## On the biaxial strain in the (001) plane required for a prescribed minimum direct gap of MoO3 (P2_1/m)

For MoO3 (P2_1/m), the biaxial strain in the (001) plane is sought at which the minimum direct gap comes to 2.631 eV, with a tolerance of 0.010 eV. The runs are rev-vdW-DF2 calculations performed in VASP. The set of settings at which runs are possible is limited to -1.5, -1, -0.5 and 0 %.

The search begins at -1.5 %, where the value is 2.388 eV. The search began at an extreme of the available settings. The value obtained there was too low, which leaves only settings on one side. Of these, -0.5 % is taken next and gives 2.554 eV. From a linear estimate based on the last two runs, the target lies at about -0.04 %. The next run is therefore made at 0 %, the nearest available setting, and gives 2.636 eV. The target, 2.631 eV, is thus reached within the tolerance after three runs.

The table below lists every run from the preceding description, ordered by time of execution.

```
strain (%)  minimum direct gap (eV)
-1.5                          2.388
-0.5                          2.554
0                             2.636
```